Problem: which of 15 crystals of three elements has a density of 8.9 g/cm³, to within 0.2 g/cm³? We calculate the density with revPBE in GPAW, one candidate at a time. The following table gives the known mean atomic mass of each candidate.

```
candidate         structure  mean atomic mass (u)
InAlSb2               P-4m2                    96
SrTiO3     cubic perovskite                    37
Al2InN3               I-4m2                    35
GeSnO4                 Cmmm                    43
HfTiB2               Pmc2_1                    62
HfSiO4                 Cmmm                    45
TiNiSi         half-Heusler                    45
GeSn3O8                Cmmm                    46
ScAuF4                 R-3m                    53
MgZnO2                  R3m                    30
ScAuC                P6_3mc                    85
TiTaCu2             Heusler                    89
ZnCd3O4               P-43m                    58
YNiBi          half-Heusler                   119
Ga3As2P              P6_3mc                    65
```

Among crystals of three elements, a higher mean atomic mass has so far mostly gone with a higher density. This guides the choice of the next candidate.

1. Our first candidate, TiTaCu2, gives 9.8 g/cm³.
2. The value exceeds the target. Next is ScAuC, with a lower mean atomic mass, namely 85 u. The calculation gives 8.9 g/cm³.

This crystal matches the target of 8.9 g/cm³, and the search ends after two runs.